We search 13 crystals that contain gallium for a crystal with a band gap of 0.71 eV, accepting deviations up to 0.06 eV. Each candidate is calculated separately with r2SCAN in VASP 6.6.1. Before these calculations, the crystal structures had been relaxed with PBEsol.

The following table lists the mean atomic mass of each candidate, which is already known.

| candidate | mean atomic mass (u) |
|---|---|
| Zn2Ga2CdO6 (R3m) | 44 |
| MnGa (P2_13) | 62 |
| Nb3Ga (Pm-3n) | 87 |
| LiGaPd2 (Heusler) | 72 |
| Al2GaAs3 (P3m1) | 58 |
| YGa3O6 (R3) | 39 |
| Ga4AsN3 (R3m) | 49 |
| AlGaNi6 (P4/mmm) | 56 |
| Ga2InBN4 (Cm) | 40 |
| AlGaO3 (I4/mcm) | 29 |
| Zr3GaMo3Sn (R3) | 94 |
| Sc2AlGaInN5 (C2/m) | 37 |
| Ga3In2As5 (R3m) | 81 |

In earlier results for crystals that contain gallium, those with a higher mean atomic mass have mostly shown a smaller band gap, and the selection of candidates relies on this. The first candidate is AlGaO3, for which the band gap comes out as 0.98 eV. This is too high, so the next candidate should have a higher mean atomic mass. We choose Sc2AlGaInN5, whose mean atomic mass is 37 u, and obtain 1.40 eV. Contrary to the guiding rule, Sc2AlGaInN5 moved the result away from the target, indicating that more than the mean atomic mass is involved. We continue with the remaining candidates. Since the result lies above the target, we turn to a crystal with a higher mean atomic mass, namely Ga4AsN3 at 49 u. It gives 0.00 eV. From the last two results on a straight line, the target lies at about 43 u in mean atomic mass. The run on Zn2Ga2CdO6 (44 u) gives 0.70 eV. The calculation for Zn2Ga2CdO6 gives 0.70 eV, which is within the tolerance, so the search is complete after four runs.